The question was which of 12 crystals of space group Pmmm comes to a density of states near the Fermi level of 0.715 states/eV per atom, within 0.020 states/eV per atom. I calculated the density of states near the Fermi level one candidate at a time with LDA in Elk 10.4.9. I should add that the structures used here had already been relaxed with PBEsol. For every candidate the mean atomic mass was already available, as the table below shows.

```
candidate	mean atomic mass (u)
Pd2Pt2SiGe	117
TiVGe2	61
TiVSi2	39
ZrTi2VSi4	44
GaCdCu	82
Ti2TaAl3	60
HfTi2NbSi4	60
Cr3GaB4	34
TiVC2	31
TiPtSi2	75
AlGaCu	53
Pd2Pt2GeSn	132
```

Earlier results for crystals of space group Pmmm show that those with a higher mean atomic mass mostly have a lower density of states near the Fermi level, and I used this to guide the choice.

My first choice was Pd2Pt2SiGe, and its density of states near the Fermi level turned out to be 0.305 states/eV per atom. Since the result was below the target, I moved to TiVSi2, with a lower mean atomic mass of 39 u, and got 0.697 states/eV per atom. That makes this crystal the one being looked for, and the search stops here.